Selecting from crystals that contain hafnium by formation energy

The task is to find, among 14 crystals that contain hafnium, a crystal whose formation energy is -1.3518 eV/atom, with a tolerance of 0.1000 eV/atom. Each candidate is calculated in turn using MACE-MPA-0 in MACE 0.3.16. Previous calculations provide the volume per atom of each candidate, and the table below gathers them together.

| candidate | structure | volume per atom (Å³) |
|---|---|---|
| Zr2HfNbO8 | P-4m2 | 11.4 |
| Hf2SiGe | Pmmm | 18.5 |
| Ba4HfTi2SnO12 | I4/mmm | 13.9 |
| Zr2Hf2SnO10 | R-3m | 11.2 |
| HfPbO3 | I4/mcm | 14.2 |
| Hf4Cr2BN | P-3m1 | 15.8 |
| ZrHfS4 | P-4m2 | 20.8 |
| ZrHf2GeO8 | P-4m2 | 11.2 |
| MgHfN2 | I-42d | 14.3 |
| Hf5NbC4 | P-3m1 | 15.0 |
| HfTiGe2O8 | Cm | 11.9 |
| Zr2HfGeSe8 | Pmm2 | 30.3 |
| KLaZrHfO6 | I-4 | 14.0 |
| HfSnO4 | Cm | 14.6 |

Since earlier results for crystals that contain hafnium show the formation energy mostly to be higher when the volume per atom is larger, the candidates are chosen with this in mind.

1. First, HfSnO4 is calculated, giving -2.6701 eV/atom.
2. As the result lies below the target, the next choice is ZrHfS4, with a larger volume per atom of 20.8 Å³. It gives -1.3038 eV/atom.

This crystal is therefore the one we were looking for, and no further candidates need checking.